# Which of the crystals that contain calcium has the volume per atom we want?

Calculations with TM in VASP 6.6.1 are made one candidate at a time, to find which of 11 crystals that contain calcium has a volume per atom of 24.6 Å³, within 0.8 Å³.

For every candidate, the mean atomic mass is known in advance, as follows.

| candidate | structure | mean atomic mass (u) |
|---|---|---|
| CaPbO3 | R-3 | 59 |
| Ca2ZrTiO6 | P4/mmm | 32 |
| CaZnTe2 | P-31m | 90 |
| CaTiO3 | R-3 | 27 |
| CaSiAs2 | I-42d | 55 |
| CaZn5Te6 | P-31m | 94 |
| CaHF | half-Heusler | 20 |
| Ca3Sb2 | P-3m1 | 73 |
| Ca4H3F5 | P-43m | 22 |
| CaTe | NiAs type | 84 |
| CaAg2Ge2 | I4/mmm | 80 |

Guided by earlier results for crystals that contain calcium, the search relies on the finding that those with a higher mean atomic mass mostly show a larger volume per atom.

1. The search starts with Ca4H3F5, which gives 13.4 Å³.
2. Since the value is below the target, CaPbO3 follows, its mean atomic mass of 59 u being higher. It returns 14.6 Å³.
3. To bring the value up, a crystal with a higher mean atomic mass is chosen: CaZn5Te6, at 94 u. It gives 24.2 Å³.

This crystal fits, and the search ends here.